Selecting from crystals of space group C2 by band gap

We have 8 crystals of space group C2 and want one with a band gap of 1.17 eV, within 0.09 eV. The band gap is calculated for one candidate at a time, with PBE using the unnamed code.

The table below lists the formation energy of each candidate, taken from earlier calculations.

```
candidate     formation energy (eV/atom)
Si2GeSnO8                        −2.0976
V2ZnCdO7                         −1.9893
ZnSi2SnO7                        −2.1727
LuTaO4                           −3.1486
CsNiAs2Te7                       −0.1159
AlInHgTe2Se2                     −0.4557
BaSrAg4O4                        −1.1494
Ag3AuAs4O12                      −0.7795
```

Earlier results for crystals of space group C2 show that those with a higher formation energy mostly have a smaller band gap, and this guides the choice of candidates.

The first candidate is CsNiAs2Te7, with a band gap of 0.00 eV. Below the target: a lower formation energy is needed, and BaSrAg4O4, at −1.1494 eV/atom, gives 1.59 eV. A straight line through the last two results puts the target at a formation energy of about −0.8764 eV/atom. Of the remaining candidates, Ag3AuAs4O12 comes nearest, with −0.7795 eV/atom, and gives 1.12 eV. Since the result lies within the tolerance of the target, this is the crystal we were searching for.